To find where the band gap of Pt4SeS7 (single layer) equals 2.409 eV within 0.010 eV, we vary the biaxial strain in its plane and calculate each setting with HSE06@PBE in GPAW 26.7.0. We use crystal structures that were previously relaxed with r2SCAN. We compute this quantity only at 0, +0.5, +1 and +2 %.

Starting at +2 %, we obtain a value of 2.298 eV. Because the first run sits at an extreme setting and its value falls short of the target, every remaining candidate lies on one side. The next run uses +0.5 % and yields 2.459 eV. The straight line through the two most recent points crosses the target at roughly +0.97 %. Running at +1 %, as close as the settings allow, gives 2.405 eV. The result meets the tolerance, and no further runs are needed.